**Mean nearest-neighbour distance of Ti2CS2 (I4/mmm) as a function of pressure**

This run series determines the pressure at which the mean nearest-neighbour distance of Ti2CS2 (I4/mmm) reaches 2.2015 Å, within 0.0010 Å. Each run is a PBE+D3(BJ) calculation in VASP. Runs are possible only at the following settings: 0, 2, 4, 6 and 8 GPa.

The first run is at 6 GPa. It gives 2.2070 Å.

The value so far is too high. Since pressure usually brings the atoms closer together, the next setting is taken from the side this points to. That setting is 8 GPa. It gives 2.2012 Å. The target of 2.2015 Å is met at 8 GPa, with 2.2012 Å.